### Selecting among films that contain indium by their surface energy

We searched 12 films that contain indium for a surface energy of 0.30 J/m² (within 0.03 J/m²). The surface energy of each candidate was computed in turn with PET-OMat-S in UPET. We start from the mean nearest-neighbour distance values of the candidates, which earlier calculations have already provided.

| candidate | crystal structure | film | mean nearest-neighbour distance (Å) |
|---|---|---|---|
| GaInO3(10-10) | P6_3/mmc | 8.6 Å | 1.991 |
| Ga2InSb2As(11-20) | P3m1 | 6.5 Å | 2.632 |
| Al2InN3(11-20) | P3m1 | 4.9 Å | 1.881 |
| In3Sb2As(100) | I-4m2 | 6.8 Å | 2.779 |
| AlIn2SbP2(100) | Imm2 | 10.5 Å | 2.525 |
| AlInAsP(100) | Pmn2_1 | 4.1 Å | 2.406 |
| GaInAsP(010) | Pm | 18.3 Å | 2.453 |
| In2WO6(001) | P4_2/mnm | 19.3 Å | 1.998 |
| InAs(110) | zinc blende | 8.7 Å | 2.663 |
| NaIn2(10-11) | P6/mmm | 8.3 Å | 3.137 |
| In2Ge2O7(110) | C2/m | 10.6 Å | 1.847 |
| AlIn4As5(010) | Cm | 8.6 Å | 2.587 |

For films that contain indium, earlier results indicate that the surface energy is mostly lower where the mean nearest-neighbour distance is larger. We rely on this when choosing candidates. The search starts with AlIn4As5(010), which gives 0.48 J/m². To bring the result down, we pick a crystal with a larger mean nearest-neighbour distance, namely In3Sb2As(100) (2.779 Å), and obtain 0.39 J/m². The value lies above the target, so we move to NaIn2(10-11), whose larger mean nearest-neighbour distance of 3.137 Å should help. It gives 0.29 J/m². This is within the tolerance of the target value, so this crystal is the one we were looking for, found after three runs.